### Minimum direct gap of Ti4PdPt3Sn4 (P-43m) as a function of shear strain between [110] and [001]

To find the shear strain between [110] and [001] that gives Ti4PdPt3Sn4 (P-43m) a minimum direct gap of 1.03 eV (within 0.01 eV), we ran a series of HSE06 calculations in VASP. The structures used here were first relaxed with r2SCAN. The tabulated values were then calculated on those fixed structures. For this question, the choice is limited to 0, +2.25, +4.5 and +6.75 %, since those are the only settings at which runs are possible.

Run 1 is at 0 % and yields 1.09 eV.
Starting from an extreme setting, the first result was too high. Settings on that side are exhausted by definition, so we move inward to +2.25 %. The result there is 1.03 eV.
This falls inside the tolerance, so no further runs are needed. In total the search took two runs.